At which biaxial strain in the (001) plane does the density of NiAuSn8 (C222) reach 8.015 g/cm³, within 0.010 g/cm³? Calculations with PET-OMat-S in UPET answer this. Runs are available only at -3, -2, -1 and 0 %.

The first run, at -1 %, gives 8.109 g/cm³.

It is known that stretching a crystal usually lowers its density. The value so far being too high, 0 % was chosen next and gave 8.011 g/cm³.

This meets the target of 8.015 g/cm³ within the tolerance, and the search stops after two runs.